# Screening crystals of space group Cm for a target longitudinal speed of sound

This section describes a search among 9 crystals of space group Cm for one whose longitudinal speed of sound equals 4.498 km/s, within 0.070 km/s. Each candidate is calculated individually with Stillinger-Weber in LAMMPS.

For all candidates, the mean nearest-neighbour distance has already been calculated. The values are collected below.

| candidate | mean nearest-neighbour distance (Å) |
|---|---|
| Zn3CdHg2Se6 | 2.5064 |
| Cd4Te2SeS | 2.6433 |
| Hg5Te3Se2 | 2.6999 |
| HgCdTe2 | 2.7992 |
| Cd5SeS4 | 2.5337 |
| Zn2CdHgS4 | 2.3866 |
| Zn3CdHgTe5 | 2.6756 |
| Hg4TeSe3 | 2.6538 |
| Hg4Te3Se | 2.7175 |

For crystals of space group Cm, previous results indicate that the longitudinal speed of sound is mostly lower where the mean nearest-neighbour distance is larger. The next candidate is chosen on this basis.

1. The first candidate is Hg4Te3Se, whose longitudinal speed of sound comes out as 2.819 km/s.
2. Being below the target, this result points to a crystal with a smaller mean nearest-neighbour distance. Zn2CdHgS4, whose mean nearest-neighbour distance is 2.3866 Å, gives 4.873 km/s.
3. The value lies above the target. The search therefore moves to Zn3CdHg2Se6, whose mean nearest-neighbour distance of 2.5064 Å is larger, and obtains 3.833 km/s.

After three runs, the workflow stops with no result in the required range. The selection rule, applied to the values computed so far, indicates a mean nearest-neighbour distance between 2.3866 Å and 2.5064 Å for the wanted crystal. None of the candidates not yet computed lies in this range. The value closest to it is 4.873 km/s, obtained for Zn2CdHgS4.